Our target is an effective electron mass of 0.287 mₑ, within 0.010 mₑ, among 14 crystals that contain indium. Candidates are calculated one at a time with r2SCAN in VASP.

Earlier calculations give the band gap for every candidate, as summarised in the following table.

| candidate | structure | band gap (eV) |
|---|---|---|
| Y3AlInN5 | Imm2 | 1.356 |
| GaInAg2O4 | P-3m1 | 0.821 |
| YIn2N3 | C2/c | 1.333 |
| Al3InP4 | Amm2 | 1.698 |
| InAlN2 | Pca2_1 | 2.006 |
| Ga2In2Te3Se | Fmm2 | 0.473 |
| Mg3Sc2Al3InO12 | Cm | 4.384 |
| ScIn3O6 | R3 | 2.752 |
| Y2ScInN4 | P4mm | 0.852 |
| AlInCu2O4 | C2/m | 1.278 |
| In2Ag2Te3Se | C2 | 0.475 |
| YInN2 | C2/m | 1.669 |
| InAlSb2 | R3m | 0.843 |
| In3As2P | Imm2 | 0.370 |

For crystals that contain indium, earlier results indicate that the effective electron mass is mostly larger where the band gap is larger. We rely on this when choosing candidates.

1. We begin with In2Ag2Te3Se, whose effective electron mass comes out at 0.059 mₑ.
2. To bring the result up, we pick a crystal with a larger band gap, namely InAlN2 (2.006 eV), and obtain 0.214 mₑ.
3. The last two results, joined by a straight line, suggest a band gap of about 2.727 eV. Among the remaining crystals, ScIn3O6 with 2.752 eV is closest. Its result is 0.287 mₑ.

This meets the target of 0.287 mₑ within the tolerance, so the search ends with this crystal.